Selecting among crystals that contain tantalum by density of states near the Fermi level

This section follows a search through 11 crystals that contain tantalum for a density of states near the Fermi level of 1.54 states/eV per atom, with a tolerance of 0.04 states/eV per atom, where each candidate was calculated in turn with optB86b-vdW in VASP 6.6.1.

For each candidate, the mean nearest-neighbour distance is already known from previous calculations and is shown below.

```
candidate   structure  mean nearest-neighbour distance (Å)
TaRu        CsCl type                                 2.73
TaAl2Cu        I4/mmm                                 2.68
Ta2Cu3Ag         P3m1                                 2.69
TaGe        rock salt                                 2.62
TaAlCN           P3m1                                 1.99
TaCo3      Cu3Au type                                 2.55
ZrTaC2         P4/mmm                                 2.28
Ta3Au           Pm-3n                                 2.68
Ta4Al3Ru        Im-3m                                 2.76
TaPt2          I4/mmm                                 2.75
ZrTa            P-3m1                                 2.97
```

Among crystals that contain tantalum, a larger mean nearest-neighbour distance has mostly gone along with a higher density of states near the Fermi level in earlier results, which served as a guide in this search. TaGe is taken first, and its density of states near the Fermi level comes to 0.62 states/eV per atom. The value is too low, which points to a crystal with a larger mean nearest-neighbour distance, and ZrTa, whose mean nearest-neighbour distance is 2.97 Å, yields 1.55 states/eV per atom. That matches 1.54 states/eV per atom within the tolerance, so this crystal is the one being looked for.